# A target longitudinal speed of sound among crystals that contain strontium

Goal: find, among 11 crystals that contain strontium, a crystal whose longitudinal speed of sound is 6.93 km/s within 0.10 km/s. Calculations use LDA in VASP, one candidate at a time.

Already available for every candidate is the mean atomic mass, listed here.

```
candidate          structure  mean atomic mass (u)
SrZr2PbO6               Pmm2                 57.33
SrTe               rock salt                107.61
SrHg               CsCl type                144.11
SrAgAs              P6_3/mmc                 90.14
Sr2ZrPbO6             P4/mmm                 56.97
SrCaTi2O6              Fm-3m                 31.94
BaSrZrTiO6              Pmm2                 46.00
BaSrZr2O6              Fm-3m                 50.34
SrSnO3      cubic perovskite                 50.87
SrGeS3      cubic perovskite                 51.29
SrCaS2                  R-3m                 47.95
```

For crystals that contain strontium, past results show a higher mean atomic mass usually together with a lower longitudinal speed of sound. Candidates are picked accordingly. A first calculation on SrHg returns 2.79 km/s. Too low. Next is SrZr2PbO6, which has a lower mean atomic mass (57.33 u), giving 5.83 km/s. Since this falls short, a candidate with a lower mean atomic mass is chosen: SrCaTi2O6 (31.94 u), which returns 8.81 km/s. A linear estimate from the last two results places the target near a mean atomic mass of 47.96 u. The closest remaining candidate is SrCaS2 (47.95 u), which gives 5.88 km/s. The linear estimate from the last two results is a mean atomic mass of about 42.21 u. Of the crystals left, BaSrZrTiO6, at 46.00 u, is nearest, and it gives 6.96 km/s. That matches the target within tolerance, and the search ends with this crystal.